**Finding a crystal with a given band gap among crystals that contain molybdenum**

Here it is shown how one of 10 crystals that contain molybdenum can be found with a band gap within 0.01 eV of 0.87 eV. Each calculation is made with PBE+D2 in Quantum ESPRESSO and covers a single candidate. The structures were not relaxed in these calculations. They had already been relaxed with rev-vdW-DF2. Each candidate has a known mean atomic mass, and these values are listed in the following table.

```
candidate,structure,mean atomic mass (u)
Mo4Te5Se3,Pm,104.9
MoS2,P6_3/mmc,53.4
MoTeSe,Imm2,100.8
MoO3,P2_1/m,36.0
Mo2Te3Se,P3m1,108.9
MoTeSe,Pm,100.8
Mo2GeSnTe6,R3,114.9
MoSe2,P6_3/mmc,84.6
MoTeSe,C2/m,100.8
MoSe2,R3m,84.6
```

In earlier results for crystals that contain molybdenum, crystals with a higher mean atomic mass mostly showed a smaller band gap. Candidates are therefore picked with this trend in mind.

To begin with, the band gap of MoSe2 (P6_3/mmc) is calculated. It is 0.84 eV.

This result is too low, so a crystal with a lower mean atomic mass is chosen next: MoS2, whose mean atomic mass is 53.4 u. It gives 0.87 eV.

The target, 0.87 eV, is met within the tolerance, so the search ends with this crystal after two runs.